## Finding the biaxial strain in the plane normal to [111] that gives BAs (zinc blende) the band gap we want

At what biaxial strain in the plane normal to [111] does the band gap of BAs (zinc blende) reach 1.33 eV, to within 0.01 eV? In this example we answer that question with r2SCAN calculations in the unnamed code. Runs are possible at -2.5, -2.08, -1.67, -1.25, -0.83, -0.42 and 0 %, and at no other settings in between or beyond these.

A first run at 0 % returns 1.38 eV. Our first run sat at one end of the range of settings, and the value it gave was too high. The only way forward is towards the other end, so we try -0.42 % next and obtain 1.36 eV. That step was in the right direction but fell short, so we continue to -1.25 %, which gives 1.30 eV. If we draw a straight line through the last two results, it meets the target at roughly -0.83 %. We therefore run at -0.83 %, the closest available setting, and get 1.33 eV. That is close enough to the target of 1.33 eV, and we can stop.